Which biaxial strain in the (0001) plane gives PdTe2 (CdI2 type) the density we want?

Using PBE in GPAW, I look for the biaxial strain in the (0001) plane at which the density of PdTe2 (CdI2 type) equals 7.83 g/cm³, within 0.01 g/cm³. You can choose among -2, -1, 0, +1 and +2 %, since these are the settings at which runs can be done.

I begin with 0 %, which yields 7.97 g/cm³.

The value so far is too high. Since stretching a crystal usually lowers its density, I know which side to search on, and I try +2 % next. It gives 7.83 g/cm³. That is close enough to 7.83 g/cm³, and the search ends.